## Which of the crystals of space group I4/mmm has the wanted volume per atom

Below, 13 crystals of space group I4/mmm are examined one at a time until one has a volume per atom within 1.0 Å³ of 7.4 Å³. Each volume per atom is calculated with BLYP+D3(BJ) in VASP 6.6.1. Each candidate's mean atomic mass is known in advance and appears in the table below.

```
candidate  mean atomic mass (u)
TiH2                         17
CsAuBr3                     114
Cs                          133
Sn                          119
BaNi2P2                      63
WSi2                         80
In                          115
Ga                           70
TlF                         112
Cu                           64
HfH3                         45
Ge                           73
Sb                          122
```

For crystals of space group I4/mmm, earlier results suggest that a higher mean atomic mass usually comes with a larger volume per atom, and the search follows this.

1. The first candidate is WSi2, whose volume per atom comes out at 13.3 Å³.
2. The result lies above the target, so the search moves to a lower mean atomic mass. Ge, at 73 u, gives 23.5 Å³.
3. With Ge the value moved the wrong way, despite its mean atomic mass. Other factors matter too, and the search goes on. Since the result exceeds the target, the next choice is HfH3, whose mean atomic mass of 45 u is lower. It yields 6.8 Å³.

So this is the crystal that was looked for, and no further candidates need to be checked.